We want to find the biaxial strain in the (010) plane at which MnMoO4 (Cmmm) has a volume per atom of 9.86 Å³, to within 0.01 Å³. The calculations use LDA in VASP 6.6.1. Only the settings -0.5, 0, +0.5 and +1 % can actually be computed here.

Our first calculation is at 0 %, and it gives 9.70 Å³. So far the result is too low. We know that stretching a crystal usually gives it more volume. That points us to +0.5 %, and this run gives 9.78 Å³.

A straight line through the last two runs reaches the target at about +1.00 %. The nearest available setting is +1 %, and it gives 9.86 Å³. This lands close enough to 9.86 Å³, and we stop.